The search covers 12 crystals that contain hafnium and looks for a minimum direct gap of 1.34 eV within 0.10 eV. Each candidate is calculated in turn with r2SCAN+rVV10 in the unnamed code.

Earlier calculations give the formation energy of each candidate:

```json
[
  {"candidate": "CaHf2PbO6", "structure": "Imm2", "formation energy (eV/atom)": -3.241},
  {"candidate": "Ba2HfTiO6", "structure": "Pmm2", "formation energy (eV/atom)": -3.602},
  {"candidate": "HfSiO4", "structure": "I4_1/amd", "formation energy (eV/atom)": -3.510},
  {"candidate": "ZrHf2TiS8", "structure": "P2/m", "formation energy (eV/atom)": -1.798},
  {"candidate": "Sr2HfPbO6", "structure": "Fm-3m", "formation energy (eV/atom)": -2.785},
  {"candidate": "Lu2Hf2O7", "structure": "Fd-3m", "formation energy (eV/atom)": -3.824},
  {"candidate": "HfGeSn2O8", "structure": "Pmm2", "formation energy (eV/atom)": -2.179},
  {"candidate": "HfSnPb2O6", "structure": "P4/mmm", "formation energy (eV/atom)": -2.210},
  {"candidate": "CaHfAl2O6", "structure": "R32", "formation energy (eV/atom)": -3.414},
  {"candidate": "HfSiSn2O8", "structure": "Cmmm", "formation energy (eV/atom)": -2.572},
  {"candidate": "KHf2BiO6", "structure": "I-42m", "formation energy (eV/atom)": -2.895},
  {"candidate": "ZrHf2Se6", "structure": "P-3m1", "formation energy (eV/atom)": -1.555}
]
```

For crystals that contain hafnium, the minimum direct gap is mostly smaller where the formation energy is higher, according to earlier results. The next candidate is chosen on this basis. First, HfSnPb2O6 is calculated. Its minimum direct gap is 2.97 eV. This is too high, so the next candidate has a higher formation energy: ZrHf2Se6, with -1.555 eV/atom. It gives 1.38 eV. This crystal is the one sought, and the search ends.